The aim was to identify the share of S replaced by Se at which Sb2S3 (R-3m) has a density of 5.0 g/cm³, within 0.1 g/cm³. To this end, PBE+D3(BJ) calculations were carried out with VASP. Runs can be performed only at the settings 0, 16.7, 50, 83.3 and 100 %, and no intermediate values are accessible.

A first run at 50 % gave 5.4 g/cm³. The first result is above the target, so a second point at 16.7 % was calculated to find the direction of change. A value of 5.0 g/cm³ was obtained. With this value, the target is reproduced within the tolerance, and the search was terminated.